This search looked among 11 crystals that contain copper for one with a density of 10.37 g/cm³, within 0.20 g/cm³, calculating one candidate after another with PBE in VASP 6.6.1.

The candidates, with their mean atomic mass as already known:

```
candidate    structure  mean atomic mass (u)
AlCu4Si          P-6m2                  51.5
CuAu2            P-3m1                 152.5
CuRh              Cmmm                  83.2
Mg2CdCu3O6          Cm                  37.3
CuPtSn2          P-3m1                 124.0
GdCuSn          P6_3mc                 113.2
Cu3Pd       Cu3Au type                  74.3
Zn4CuO5          I-4m2                  40.5
Al3Co2CuW2        Pmmm                  78.8
Zn4Cr3Cu         Im-3m                  60.1
Cu6Br5Cl          P31m                  68.0
```

The candidates were ordered using earlier results for crystals that contain copper: in those, a higher mean atomic mass mostly meant a higher density.

1. The search began with CuAu2, which gave 15.61 g/cm³.
2. Since the value exceeded the target, Al3Co2CuW2, with its lower mean atomic mass of 78.8 u, was taken next, giving 9.72 g/cm³.
3. From the last two results, a linear estimate placed the target near a mean atomic mass of 86.9 u. The candidate closest to this, CuRh with 83.2 u, gave 10.29 g/cm³.

That result was within the tolerance, and the search among the crystals ended with this one.